This section seeks the biaxial strain in the (001) plane for which Cs2SnI5Br (I4mm) attains a density of 4.837 g/cm³, allowing a deviation of 0.008 g/cm³. The density is calculated with PBEsol using VASP. Runs were possible at -1.2, 0, +1.2 and +2.4 % only, and the discussion below is confined to these settings.

A first run is made at +1.2 %, yielding 4.783 g/cm³. At −1.2 %, the calculation gives 4.894 g/cm³. This setting was selected because the preceding value was too low and because stretching a crystal usually lowers its density. A linear estimate based on the last two runs places the target near 0.0 %. The closest setting that can be used is 0 %, and there the result is 4.836 g/cm³. This is sufficiently close to the target value of 4.837 g/cm³, and the search ends here.

All calculations discussed in this section are summarised below in chronological order.

```
strain (%)  density (g/cm³)
1.2                   4.783
−1.2                  4.894
0                     4.836
```